### Finding the right strain along [010] under uniaxial stress for a target volume per atom of TiAl6W (C2/m)

We want to find the strain along [010] under uniaxial stress at which TiAl6W (C2/m) has a volume per atom of 15.359 Å³, to within 0.010 Å³. The calculations use PET-MAD-S 1.6 in UPET. Calculations can be done at -1.5, 0, +1.5 and +3 % and at no other settings.

Starting at 0 %, we obtain 15.141 Å³. We are too low at the moment. Recall that stretching a crystal usually gives it more volume. Following that, we try +3 % next, which gives 15.362 Å³. This lands close enough to 15.359 Å³, and we stop.